Problem: which of 14 crystals that contain germanium has an effective electron mass of 0.443 mₑ, within 0.030 mₑ? I calculate the effective electron mass with PBE in SIESTA 5.4.2, one candidate at a time. The geometries come from a prior relaxation with PBEsol.

I start from the band gaps found in earlier calculations, listed here for each candidate.

| candidate | band gap (eV) |
|---|---|
| Hf2SiGe3N8 (Cm) | 1.2 |
| HfTiGe2O6 (Fm-3m) | 1.7 |
| TiSiGeN4 (Pm) | 1.9 |
| HfSi2GeO8 (P3m1) | 4.1 |
| Al2Ga2GeO8 (C2/m) | 3.0 |
| GeSnO4 (C2/m) | 2.2 |
| ZrHf2GeO8 (Amm2) | 2.6 |
| ZrTi2GeO8 (I-4m2) | 1.7 |
| Hf2GeO6 (C222) | 4.4 |
| Si3Ge3N8 (R3) | 3.0 |
| Ge3Sn3N8 (P-6) | 0.8 |
| Ti2GeSnO8 (Pmmm) | 1.3 |
| MnGeO3 (R-3) | 1.2 |
| Si9Ge (I-4m2) | 0.5 |

I choose using a trend from earlier results for crystals that contain germanium: where the band gap is larger, the effective electron mass is mostly larger as well. I start with Hf2SiGe3N8, whose effective electron mass comes out as 0.184 mₑ. Since that falls short, I pick GeSnO4, with the larger band gap of 2.2 eV. Its result is 0.423 mₑ. With this I have found the crystal for the target of 0.443 mₑ after two runs.